Which of 12 crystals of four elements has an effective hole mass of 1.660 mₑ, within 0.080 mₑ? To answer this, the effective hole mass was calculated for one candidate at a time with vdW-DF2 in SIESTA 5.4.2. Structural relaxation had been carried out separately with PBE, prior to the calculations reported here. Listed below is the minimum direct gap for each candidate, as known from earlier calculations.

| candidate | minimum direct gap (eV) |
|---|---|
| LuYSi2O7 (C2) | 4.7 |
| AlIn2BN4 (Cm) | 0.8 |
| LaSc2BiO6 (P-3m1) | 2.2 |
| AlGaIn2O6 (R3) | 2.0 |
| YAlIn2N4 (Cm) | 1.1 |
| YGa2InN4 (Cm) | 0.8 |
| AlGaIn2P4 (R3m) | 0.8 |
| LaLu2BiO6 (P-3m1) | 1.9 |
| Ga2InB3N6 (P3m1) | 0.7 |
| YAl2InN4 (Cm) | 1.9 |
| LaGa2BiO6 (P-3m1) | 2.5 |
| Be3CdHgSe5 (Imm2) | 1.4 |

For crystals of four elements, earlier results indicate that the effective hole mass is mostly larger where the minimum direct gap is larger. This relation was used to choose candidates.

The search opens with LaGa2BiO6, whose effective hole mass comes out at 2.391 mₑ. The value lies above the target. The search therefore moves to Be3CdHgSe5, whose minimum direct gap of 1.4 eV is smaller, and obtains 0.325 mₑ. Below target. Next is LaSc2BiO6, chosen for its larger minimum direct gap (2.2 eV), with the result 1.616 mₑ. This crystal is therefore the one sought, and the search ends here.